Calculations with PBE in Elk 10.4.9 serve to locate the pressure at which SrCaPI (Pmm2) reaches a band gap of 0.90 eV, within 0.01 eV. Structures used here come from an earlier relaxation with PBEsol. The available settings were limited to 0, 1.5, 3 and 4.5 GPa.

At 0 GPa, the first run yields 0.76 eV. With the first setting already at the limit of the range and its result too low, every remaining candidate lies on one side. Next in line is 1.5 GPa, with a result of 0.83 eV. According to a straight line through the two latest runs, the target should be met near 3.0 GPa. The nearest setting, 3 GPa, gives 0.87 eV. Drawing a straight line through the last two results puts the target at about 4.1 GPa. Of the available settings, 4.5 GPa is nearest, and it gives 0.90 eV. Here the target of 0.90 eV is met within the tolerance, after four runs in total.